The task is to find the pressure at which Cu2HgSiS4 (I-42m) has a band gap of 0.57 eV, within 0.01 eV. The calculations are carried out with PBEsol in VASP. The set of available settings is limited to 0, 2, 4, 6 and 8 GPa.

Starting at 0 GPa, we obtain 0.50 eV. At the extreme setting the value is too low. With no setting further out to try, the search has to continue on the opposite side, and 2 GPa is the next candidate. Its result is 0.56 eV. This result is close enough to the target, so no further runs are needed.